Crystals that contain manganese: search by net spin moment per atom

Among 11 crystals that contain manganese, a crystal is sought whose net spin moment per atom is 1.691 μB ± 0.060 μB. Candidates are calculated one by one with PBE in FLEUR MaX-R8.1.

Values of density of states near the Fermi level for the candidates, from earlier calculations:

| candidate | DOS within 0.2 eV of the Fermi level (states/eV per atom) |
|---|---|
| Mn3GaC (Pm-3m) | 0.760 |
| Mn2PbSb (P-6m2) | 0.540 |
| MnCo7 (Cmm2) | 1.165 |
| MnFeB8 (C2/m) | 0.129 |
| Mn2Co3Ni3 (P4mm) | 1.387 |
| MgMnGe (P4/nmm) | 0.569 |
| NbMn2Al (Heusler) | 0.767 |
| MnB2 (P6/mmm) | 0.317 |
| MnFe2Co (Imm2) | 0.985 |
| Mn2As (P4/nmm) | 0.517 |
| MnFeNiPt (P4mm) | 1.210 |

Rule from earlier results, limited to crystals that contain manganese: a higher density of states near the Fermi level mostly goes with a larger net spin moment per atom. This rule guides the choice.

The first candidate is MnFeB8, with a net spin moment per atom of 0.047 μB.

The result falls short of the target. The next candidate has a higher density of states near the Fermi level: MnCo7 (1.165 states/eV per atom), giving 1.712 μB.

The tolerance is met, and this crystal is the one looked for. The search took two runs.